This section searches 11 crystals that contain mercury for one with a Debye temperature of 150.10 K, within 4.00 K, calculating one candidate at a time with PET-OMAD-S in UPET. Known values of mean atomic mass for all candidates:

\begin{tabular}{lr}
\hline
candidate & mean atomic mass (u) \\
\hline
MgZn4Hg3S8 (R3m) & 71.50 \\
HgCdTe2 (P3m1) & 142.05 \\
Zn2CdHgS4 (P3m1) & 71.50 \\
ZnHgS2 (P4/mmm) & 82.52 \\
Zn2HgTe2Se (P3m1) & 110.92 \\
ZnHg7Te5Se3 (R3m) & 146.53 \\
Cs2HgO2 (I4/mmm) & 99.68 \\
Cu2HgPbSeS3 (Cm) & 88.75 \\
Cd2HgS3 (Imm2) & 86.93 \\
CdHgTeS (Pmm2) & 118.16 \\
Cd3Hg3Te2SeS3 (P31m) & 114.11 \\
\hline
\end{tabular}

Earlier results for crystals that contain mercury show that those with a higher mean atomic mass mostly have a lower Debye temperature. This guides the choice of candidates. A first calculation, for Cd2HgS3, yields a Debye temperature of 191.32 K. Since the result is too high, the next candidate has a higher mean atomic mass. Zn2HgTe2Se, with 110.92 u, gives 188.19 K. This is too high, so a crystal with a higher mean atomic mass comes next: HgCdTe2, whose mean atomic mass is 142.05 u. It gives 134.70 K. This is too low, so a crystal with a lower mean atomic mass comes next: CdHgTeS, whose mean atomic mass is 118.16 u. It gives 150.31 K. That is close enough to 150.10 K, so the search stops after four runs.